### Finding the biaxial strain in the (001) plane at which GaAlP2 (P-4m2) reaches a target volume per atom

This search varies the biaxial strain in the (001) plane for GaAlP2 (P-4m2) until its volume per atom comes within 0.020 Å³ of 20.638 Å³. Each run uses rSCAN in GPAW. Runs are possible only at 0, +0.5, +1 and +1.5 %.

A run at 0 % opens the search with 20.521 Å³.

Because stretching a crystal usually gives it more volume, a value that is too low calls for a step toward +0.5 %. That run yields 20.628 Å³. The value falls within the tolerance. No further run is needed.